Target: an effective electron mass of 0.138 mₑ, within 0.020 mₑ. Candidates: 11 crystals that contain lead. Method: PBEsol in FLEUR, one calculation at a time. A relaxation with PBE preceded these calculations.

We start from known values. Earlier calculations give the following band gap for the candidates:

```
candidate           band gap (eV)
SrPbF4 (R-3m)                4.53
Ca2PbBr6 (P-3m1)             3.00
Pb2SeS (Fd-3m)               0.35
MgPb2Br6 (P-3m1)             2.59
Ca2PbF6 (P-3m1)              4.71
CsPbBr2Cl (P4/mmm)           1.71
PbSbAsO6 (P312)              1.94
SnPbTeS (Pm)                 0.41
BaPbF4 (R-3m)                4.64
MgPbSeS (R3m)                0.74
Ba2TiPbO6 (Fm-3m)            1.28
```

Earlier data on crystals that contain lead help here. Those with a larger band gap tend to have a larger effective electron mass. So the band gap points to the next candidate.

First candidate: Ca2PbBr6, giving 0.687 mₑ. The last result is too high. So a crystal with a smaller band gap is next: Pb2SeS, with 0.35 eV. It gives 0.125 mₑ. This crystal matches the target 0.138 mₑ. The search stops after two runs.